Calculations with LDA in CP2K are used to search 10 crystals that contain tellurium for one with a mean nearest-neighbour distance of 2.7597 Å, within 0.0100 Å. Only one candidate is calculated at a time.

Below, each candidate is listed together with its known mean atomic mass.

```
candidate,structure,mean atomic mass (u)
Sn4TeSeS2,P2/c,93
Ga4TeSeS2,Pm,69
Cd4Te3Se,P-4m2,114
TiSiTe2,Pmm2,83
TiTe,NiAs type,88
GaSbTeSe2,P3m1,95
In3SbTe3Se3,Pm,109
InSb3Te6,R3m,125
SnPbTe2,Pmm2,145
ZnHg3Te4,Amm2,147
```

Earlier results for crystals that contain tellurium show a tendency for a higher mean atomic mass to go with a larger mean nearest-neighbour distance, and this tendency guides the search.

The search is begun with In3SbTe3Se3, for which 2.7816 Å is obtained. Since the result exceeds the target, the next candidate should have a lower mean atomic mass. GaSbTeSe2 is chosen (95 u), and 2.7595 Å is obtained. Since the target of 2.7597 Å is met within the tolerance, this crystal is taken as the answer.